## Candidates for a given formation energy among crystals that contain strontium

The question addressed is which of 13 crystals that contain strontium has a formation energy of -2.31 eV/atom, within 0.09 eV/atom. The formation energy is calculated one candidate at a time with LDA in SIESTA. The mean nearest-neighbour distance of each candidate, as known from earlier calculations, is listed in the following table.

| candidate | structure | mean nearest-neighbour distance (Å) |
|---|---|---|
| Sr2AsF | P4/mmm | 2.65 |
| Sr3Ti2PbO9 | P4/mmm | 2.11 |
| SrO | rock salt | 2.53 |
| Sr3Ga2Cl2O5 | I4/mmm | 2.25 |
| Sr2CaMoO6 | Fm-3m | 2.12 |
| SrSnO3 | cubic perovskite | 2.19 |
| Sr2NbRuO6 | P4/mcc | 2.09 |
| SrGeS3 | cubic perovskite | 2.57 |
| Sr2SnPbO6 | P4mm | 2.17 |
| BaSrBrN | P2/m | 2.81 |
| Sr2Zr2Te3Se3 | Amm2 | 2.84 |
| Sr2TaAlO6 | Fm-3m | 2.07 |
| SrF2 | Pnma | 2.42 |

For crystals that contain strontium, it is known from earlier results that a larger mean nearest-neighbour distance mostly goes with a higher formation energy. Candidates are chosen with this in mind.

A first calculation was made for Sr3Ga2Cl2O5, giving -2.85 eV/atom.

To bring the result up, a candidate with a larger mean nearest-neighbour distance is needed. The next calculation is for SrF2, with a mean nearest-neighbour distance of 2.42 Å, and gives -4.37 eV/atom.

The result for SrF2 moved away from the target, against the rule of thumb, so the mean nearest-neighbour distance is evidently not all that counts. The search was continued. Since the result was too low, Sr2Zr2Te3Se3 was chosen next for its larger mean nearest-neighbour distance of 2.84 Å. A value of -1.34 eV/atom was obtained.

A linear estimate from the last two results places the target near a mean nearest-neighbour distance of 2.71 Å. The closest remaining candidate is Sr2AsF, at 2.65 Å, for which -2.37 eV/atom was obtained.

Since this crystal meets the target, it is taken as the result of the search, which required four runs.